The question is at which thickness of a film with (100) faces the minimum direct gap of TiWO5 (Pmn2_1) reaches 2.7 eV, within 0.1 eV. I answered it with PBE calculations in VASP 6.6.1. At the moment the only settings I can compute are 3.8, 5.7, 7.6 and 9.5 Å.

Starting at 9.5 Å, I got 1.6 eV. Since the first run already used a setting at the end of the range, there was nowhere to go but back. Its value had been too low. I moved to 7.6 Å. That run gives 2.3 eV.

The direction was right, the distance too short. The next run, at 5.7 Å, gives 2.5 eV. The change went the right way but fell short. Going on to 3.8 Å gives 2.7 eV. That result meets the target within the tolerance. No further runs are needed.